## Searching among crystals of space group Pm that contain antimony for a target transverse speed of sound

I searched 14 crystals of space group Pm that contain antimony for one with a transverse speed of sound of 1.37 km/s, allowing 0.06 km/s either way. The transverse speed of sound of each candidate came from a separate PET-OMat-S calculation in UPET. The table below lists the mean nearest-neighbour distance for each candidate, as known from earlier calculations.

| candidate | mean nearest-neighbour distance (Å) |
|---|---|
| Y4AlGaSb6 | 2.87 |
| Cs3KAg2Sb2 | 3.29 |
| Ga3In3SbAsP4 | 2.49 |
| Al3GaInSb5 | 2.71 |
| Ga3In3SbAs4P | 2.54 |
| Al2GaSb2As | 2.58 |
| AlGa5Sb3As2P | 2.51 |
| AlIn5SbAs4P | 2.62 |
| SbAs3 | 2.61 |
| Sb2Te2Se | 2.95 |
| In4SbAs2P | 2.66 |
| GaB3Sb2AsP | 2.15 |
| AlIn7Sb2P6 | 2.56 |
| Ga6Sb3As2P | 2.51 |

Among crystals of space group Pm that contain antimony, a larger mean nearest-neighbour distance has mostly gone with a lower transverse speed of sound in earlier results. I used that to guide the choice. I started with AlGa5Sb3As2P, which gives 2.63 km/s. Too high, so the next choice is a crystal whose mean nearest-neighbour distance is larger. That is Y4AlGaSb6, at 2.87 Å, and it comes out at 1.41 km/s. That is close enough to 1.37 km/s, so the search stops with this crystal.